**Finding the pressure that gives PtSi4 (Ccce) a target lattice parameter a**

For PtSi4 (Ccce), we seek the pressure at which the lattice parameter a equals 5.434 Å within 0.005 Å, using LDA calculations in VASP 6.6.1. For reference, the available settings are 0, 2.5, 5 and 7.5 GPa, and no others.

Starting at 0 GPa, the calculation gives 5.529 Å. The value so far is too high. Since pressure usually shortens the lattice parameters, the next run moves to 2.5 GPa, which gives 5.495 Å. A linear estimate from the last two runs puts the target near 7.0 GPa. The closest setting that can be used is 7.5 GPa, and it gives 5.433 Å. The result meets the target within the tolerance, which ends the search after three runs.